This section looks for the strain along [110] under uniaxial stress that brings the band gap of AlSb (zinc blende) to 1.485 eV within 0.010 eV. Each run is an r2SCAN calculation in the unnamed code. The available settings are -2.4, -1.6, -0.8 and 0 %. Nothing in between can be computed.

We start at 0 % and get 1.510 eV.

The first run used the setting at one end of the range, and its result was already too high. That leaves only the settings on one side, so the next run uses -0.8 %, which gives 1.440 eV.

The search ends without a match. The results for -0.8 % and 0 %, which sit next to each other, bracket the target of 1.485 eV, yet both miss it by more than the tolerance. 0 % is closer, at 1.510 eV, and a linear estimate puts the target at about -0.29 %.